## Formation energy across a set of crystals that contain silver

Among 12 crystals that contain silver, a crystal with a formation energy within 0.06 eV/atom of 0.26 eV/atom is sought. Each candidate is calculated in turn with SevenNet-0, using SevenNet 0.13.0.

The mean atomic mass of each candidate is already known and is listed below.

```
candidate    structure  mean atomic mass (u)
Ag2SnF6          P-31m                  49.8
Ag3Hg3P2          Pmmm                 123.4
Cu2AgF4           Cmmm                  44.4
ZnAg2SnS4        I-42m                  66.0
Sc3Cd2AgSn3       Amm2                  91.5
AgMo7            Im-3m                  97.4
In2NiCu2Ag       P-6m2                  87.2
Al2CuAg             Cm                  56.3
Cu2AgRu           P3m1                  84.0
In2Cd5Ag        I4/mmm                 112.4
Cs2AgAsCl6       Fm-3m                  66.1
Mg2CuAgAs2       P-4m2                  61.6
```

The choice is guided by earlier results for crystals that contain silver, in which a higher mean atomic mass mostly coincides with a higher formation energy.

A first calculation for In2NiCu2Ag gives 0.09 eV/atom. The result falls short of the target. The next candidate therefore has a higher mean atomic mass: Sc3Cd2AgSn3 (91.5 u), which gives -0.43 eV/atom. Contrary to the rule of thumb, Sc3Cd2AgSn3 lies further from the target. The mean atomic mass alone does not decide the result, and the search goes on. Being below the target, this calls for a higher mean atomic mass. Ag3Hg3P2, at 123.4 u, gives 0.24 eV/atom. This crystal satisfies the tolerance and is the one looked for, and the search concludes after three runs.